Among 10 crystals of space group P3m1 that contain nitrogen, one is sought whose minimum direct gap lies within 0.070 eV of 0.402 eV. Candidates are calculated one after the other, using PBEsol in VASP. For all candidates, the mean atomic mass is known in advance. It is listed here.

```
candidate   mean atomic mass (u)
Sc3Al2GaN6                    29
YSc3In4N8                     50
AlInB2N4                      27
AlSiCN                        20
MgSiN2                        20
AlGa7N8                       39
Sc3In2BN6                     38
YGaIn2N4                      56
ScGaInN3                      45
ScAl2In3N6                    44
```

For crystals of space group P3m1 that contain nitrogen, the minimum direct gap mostly falls as the mean atomic mass rises. Earlier results show this. The choice of the next candidate follows it.

MgSiN2 is calculated first. It gives 1.532 eV. This is too high. A crystal with a higher mean atomic mass is next: Sc3In2BN6, with 38 u. It gives 1.077 eV. Too high. ScGaInN3 is chosen next for its higher mean atomic mass of 45 u. The result is 1.779 eV. The run for ScGaInN3 went the wrong way. The mean atomic mass evidently does not settle the outcome by itself. Because the result is too high, YGaIn2N4 is calculated next. Its mean atomic mass of 56 u is higher, and it yields 0.430 eV. The crystal meets the target. No further candidates are needed.